# Search among crystals that contain nickel for a crystal with a prescribed longitudinal speed of sound

The aim was to identify, among 11 crystals that contain nickel, a crystal whose longitudinal speed of sound equals 6.78 km/s to within 0.07 km/s. Calculations at the PET-OMAD-S level were run with UPET 0.3.1 for one candidate at a time.

Known values of the mean atomic mass for the candidates are listed as follows.

```
candidate      structure  mean atomic mass (u)
ScNi           CsCl type                 51.82
NiAsS              P2_13                 55.23
LaNi2Si2          I4/mmm                 62.49
LiNiH2            P4/mmm                 16.91
NiH            rock salt                 29.85
NiSbS              P2_13                 70.84
NiSi2           fluorite                 38.29
ZrHfNi4Si4          Cmmm                 61.68
YNi2B2C           I4/mmm                 39.99
HfNiSi      half-Heusler                 88.42
NiPtRu2            P-6m2                113.98
```

For crystals that contain nickel, it was found earlier that the longitudinal speed of sound is mostly lower where the mean atomic mass is higher. This trend is used in selecting candidates.

1. LaNi2Si2 was calculated first, yielding a longitudinal speed of sound of 5.46 km/s.
2. A result below the target was obtained, so LiNiH2 was selected, having a lower mean atomic mass of 16.91 u. The calculation gave 7.45 km/s.
3. Drawing a straight line through the previous two results pointed to a mean atomic mass of about 32.26 u. Among those left, NiH (29.85 u) was closest. Its result was 6.88 km/s.
4. A linear estimate from the last two results indicated a mean atomic mass of about 32.12 u. The nearest remaining candidate, NiSi2 (38.29 u), yielded 6.75 km/s.

This crystal meets the tolerance and is recorded as the result of the search, which required four runs.